**Looking through crystals that contain hafnium for a crystal of the right volume per atom**

We want to find, among 11 crystals that contain hafnium, one with a volume per atom of 15.760 Å³ (within 0.200 Å³). Each candidate is calculated in turn using r2SCAN in the unnamed code.

For each candidate, the known mean atomic mass is given in the following table.

```
candidate            mean atomic mass (u)
Ba3HfSn2O9 (P4/mmm)                  64.8
HfNb2N3 (C2/m)                       67.7
HfTa3C4 (I4/mmm)                     96.2
KScHf2O6 (P4/mmm)                    53.7
HfTiNb3Ru5 (Pm)                     101.0
HfPd3 (R-3m)                        124.4
Hf2SN2 (P6_3/mmc)                    83.4
Zr3HfCN3 (Amm2)                      63.3
Hf3SnO8 (Amm2)                       65.2
Hf2V2SiGe (P4mm)                     93.3
Hf2CO (R3m)                          96.2
```

To choose the next candidate, it helps that for crystals that contain hafnium a higher mean atomic mass has mostly gone with a larger volume per atom in earlier results.

The first candidate is Ba3HfSn2O9, with a volume per atom of 14.264 Å³.

That is too low, so the next candidate should have a higher mean atomic mass: Hf2SN2, with 83.4 u. It gives 14.205 Å³.

Against the trend, Hf2SN2 ends up further from the target. That means the mean atomic mass does not account for everything. Since the result is too low, I moved to a crystal with a higher mean atomic mass, namely HfTiNb3Ru5 (101.0 u), which gives 15.695 Å³.

So this is the one, and the search ends after three runs.